At which share of Mg replaced by Zn does the mean nearest-neighbour distance of MgF2 (rutile) reach 2.03 Å, within 0.01 Å? Calculations with PBEsol in VASP 6.6.1 answer this. Runs could be performed at 0, 25, 50, 75 and 100 % and at no other settings.

To begin with, a run at 50 % gives 2.00 Å. A second run at 75 % is needed, because the value is too low and one run does not reveal which way to move. It gives 2.01 Å. Although the last step moved in the right direction, it fell short, and a run further on at 100 % gives 2.03 Å. Since this is within the tolerance of the target value, the search was complete after three runs.